# Finding a crystal with a target electron affinity among films with (010) faces

The aim is to find, among 9 films with (010) faces, a crystal whose electron affinity is 4.54 eV to within 0.07 eV. The electron affinity was computed with PBEsol in Quantum ESPRESSO, one candidate at a time.

Earlier calculations give the band gap of every candidate. These values are collected in the table below.

```json
[
  {"candidate": "Al3Ga2P4N(010)", "crystal structure": "Cm", "film": "5.6 Å", "band gap (eV)": 0.6},
  {"candidate": "GaIn3P4(010)", "crystal structure": "Cm", "film": "10.2 Å", "band gap (eV)": 1.4},
  {"candidate": "Bi2O3(010)", "crystal structure": "P2_1/c", "film": "4.0 Å", "band gap (eV)": 3.1},
  {"candidate": "ZrTiPb2O6(010)", "crystal structure": "Amm2", "film": "4.0 Å", "band gap (eV)": 1.3},
  {"candidate": "AlGa2In2P5(010)", "crystal structure": "Imm2", "film": "6.0 Å", "band gap (eV)": 0.2},
  {"candidate": "NaAgH2F4(010)", "crystal structure": "C2/m", "film": "8.8 Å", "band gap (eV)": 2.7},
  {"candidate": "Al3AsP2(010)", "crystal structure": "Imm2", "film": "11.8 Å", "band gap (eV)": 1.0},
  {"candidate": "InAlN2(010)", "crystal structure": "–", "film": "12 Å, In at the surface", "band gap (eV)": 1.0},
  {"candidate": "Ga3InP4(010)", "crystal structure": "Cm", "film": "7.8 Å", "band gap (eV)": 1.2}
]
```

For films with (010) faces, earlier results indicate that the electron affinity is mostly smaller where the band gap is larger. The choice of candidates follows this trend. A first calculation for Bi2O3(010) gives 2.27 eV. Too low a value calls for a smaller band gap. The next candidate is Al3Ga2P4N(010), at 0.6 eV, and it gives 4.91 eV. This is above the target, so we turned to Al3AsP2(010), whose band gap of 1.0 eV is larger. Its result is 4.56 eV. With this result, the crystal is identified after three runs.